Screening crystals that contain lanthanum for a target elastic constant C12

Candidates from 13 crystals that contain lanthanum are calculated one by one with SevenNet-0 in SevenNet until one has an elastic constant C12 of 101 GPa within 3 GPa.

The table lists the mean nearest-neighbour distance of each candidate from previous calculations.

```
candidate    structure  mean nearest-neighbour distance (Å)
LaGa2BiO6        P-3m1                               2.0403
La2SnPbO6          R-3                               2.2086
CaLaTiAlO6       F-43m                               2.0645
LaYAl2O6        P4/mmm                               2.0271
LaHS            P4/nmm                               2.6242
La2Ti3MnO10      I-4m2                               1.9978
LaGdO3            P3m1                               2.3672
La4InGe4Sn        P4/m                               2.8976
KLaO2         P6_3/mmc                               2.4650
La4BiSb           I4mm                               3.3250
LaAlPbO4          I4mm                               2.1127
LaAl2BiO6        P-3m1                               1.9803
LaYNi2O6        P4/mmm                               2.0553
```

Earlier results for crystals that contain lanthanum show that those with a larger mean nearest-neighbour distance mostly have a lower elastic constant C12, which guides the choice. We start with LaYAl2O6, whose elastic constant C12 comes out as 130 GPa. This is too high, so a crystal with a larger mean nearest-neighbour distance follows: LaGdO3 (2.3672 Å), which gives 125 GPa. Too high. The next candidate has a larger mean nearest-neighbour distance: KLaO2, at 2.4650 Å, gives 66 GPa. Based on the results so far and the search rule, the wanted crystal should have a mean nearest-neighbour distance between 2.3672 Å and 2.4650 Å, but none of the untried candidates falls in this range. The closest result was that of LaGdO3, 125 GPa.